To find the pressure for which the minimum optical phonon frequency of C5F4 (P2_1/c) equals 19.37 cm⁻¹ within 0.80 cm⁻¹, we run a series of HSE06+D3(BJ) calculations in the unnamed plane-wave code. The choice is restricted to the settings 0, 0.5, 1 and 1.5 GPa, since runs are possible at these values only.

The search begins at 0.5 GPa, with a result of 24.86 cm⁻¹. The result lies above the target. To learn which way to go, we add a run at 1 GPa, which gives 29.60 cm⁻¹. A linear estimate from the last two results puts the target near -0.08 GPa. We therefore run at 0 GPa, the closest available setting, and obtain 19.12 cm⁻¹. With the result inside the tolerance around the target of 19.37 cm⁻¹, the search is complete.